### Screening crystals of space group P6/mmm for a specified elastic constant C44

Out of 11 crystals of space group P6/mmm, I looked for one with an elastic constant C44 of 81 GPa, within 2 GPa. Each candidate was calculated in turn using MACE-MPA-0 in MACE. The following table shows the mean nearest-neighbour distance of each candidate, which was obtained in earlier calculations.

| candidate | mean nearest-neighbour distance (Å) |
|---|---|
| In2Ni3Ag | 2.6363 |
| Al2Mo | 2.5902 |
| LaAg3Si2 | 2.8026 |
| LaRu3As2 | 2.6345 |
| TaCu2 | 2.5248 |
| TaCo6Ge6 | 2.4310 |
| VCo6Si6 | 2.3557 |
| ScPt5 | 2.7199 |
| HfB2 | 2.0527 |
| CoRuSn2 | 2.6529 |
| YIr5 | 2.7178 |

In earlier results for crystals of space group P6/mmm, the mean nearest-neighbour distance and the elastic constant C44 mostly move in opposite directions, with a larger mean nearest-neighbour distance going with a lower elastic constant C44, and this guided the choice.

First, TaCu2 was calculated, and the result is 46 GPa. The result falls short of the target, so TaCo6Ge6 was chosen for its smaller mean nearest-neighbour distance (2.4310 Å). It gives 64 GPa. The last two results give a linear estimate of about 2.3424 Å for the mean nearest-neighbour distance. Among those left, VCo6Si6 comes nearest at 2.3557 Å, and its result is 81 GPa. Since this is within the tolerance, the search ended here with the crystal that was being looked for, having needed three runs.